# Adjusting pressure to reach a target Fermi velocity in Ga2TeS (P4/mmm)

For Ga2TeS (P4/mmm), the pressure is varied until the Fermi velocity comes to 9.469 ×10⁵ m/s within 0.008 ×10⁵ m/s, with each run calculated by r2SCAN in GPAW 26.7.0. The available settings are 0, 1, 2, 3 and 4 GPa, and runs at settings in between are not possible.

Starting at 0 GPa, the calculation gives 9.314 ×10⁵ m/s.

Too low at the extreme setting means the remaining settings are all on one side. The next run uses 1 GPa and returns 9.366 ×10⁵ m/s.

Next, 3 GPa is chosen as the setting nearest to 3.0 GPa, where a straight line through the last two runs meets the target. It gives 9.444 ×10⁵ m/s.

A straight line through the last two runs reaches the target at about 3.6 GPa. The nearest available setting is 4 GPa, which gives 9.472 ×10⁵ m/s.

Here the result falls within the tolerance around the target 9.469 ×10⁵ m/s, and the search ends.